Task: find the strain along [110] under uniaxial stress at which the volume per atom of AlP (zinc blende) reached 20.57 Å³, within 0.02 Å³. Calculations were run with PBEsol+D3 in SIESTA 5.4.2. Only the settings -1.6, -0.8, 0, +0.8 and +1.6 % were available for runs.

The series began at 0 %, with a result of 20.43 Å³. The value so far was too low. Since stretching a crystal usually gives it more volume, the next run used +0.8 %, on the side this pointed to, and gave 20.51 Å³. Fitting a straight line to the last two runs gave about +1.40 %. The closest setting on hand, +1.6 %, was run next and gave 20.58 Å³. The search ended here, since the result was inside the tolerance. Total: three runs.

Runs, in the order made:

| strain (%) | volume per atom (Å³) |
|---|---|
| 0 | 20.43 |
| 0.8 | 20.51 |
| 1.6 | 20.58 |